Among 10 crystals that contain ruthenium, which one has a density close to 12.0 g/cm³? We accept anything within 0.2 g/cm³. Each run is a PET-MAD-S 1.6 calculation in UPET. For each candidate, the mean atomic mass is already known. Here it is:

\begin{tabular}{lr}
\hline
candidate & mean atomic mass (u) \\
\hline
Al2Ru (P4/mmm) & 51.68 \\
Rh3Ru7 (P3m1) & 101.62 \\
NbRuW2O8 (Cmmm) & 57.47 \\
AlRuN2 (R-3m) & 39.02 \\
RuSi (CsCl type) & 64.58 \\
AlRu2W (Heusler) & 103.24 \\
CuRu (WC type) & 82.31 \\
Ru3WN4 (P-3m1) & 67.88 \\
Ru2MoCN2 (P3m1) & 56.35 \\
Ru2SiGe (P2\_1) & 75.71 \\
\hline
\end{tabular}

Earlier results give us a hint for crystals that contain ruthenium. Those with a higher mean atomic mass mostly have a higher density as well. We let this guide the choice.

First up is Ru2MoCN2, which gives 9.0 g/cm³. That is too low. So we want a crystal whose mean atomic mass is higher. We take Ru2SiGe, with a mean atomic mass of 75.71 u. It gives 9.1 g/cm³. Below target. We go to AlRu2W, with its higher mean atomic mass of 103.24 u, and get 12.1 g/cm³. This is close enough to 12.0 g/cm³. So this crystal is the one we wanted.